The target is a density of 4.97 g/cm³ for Y2O3 (Ia-3), with a tolerance of 0.01 g/cm³. We vary the biaxial strain in the (001) plane and compute each setting with r2SCAN in VASP. The setup permits runs at -1.2, 0, +1.2 and +2.4 %. No intermediate or further settings enter the calculation.

Starting at 0 %, we find 5.02 g/cm³. The current value is too high. Since stretching a crystal usually lowers its density, the search moves to +1.2 %, which gives 4.96 g/cm³. With this result inside the tolerance around the target of 4.97 g/cm³, the search concludes after two runs.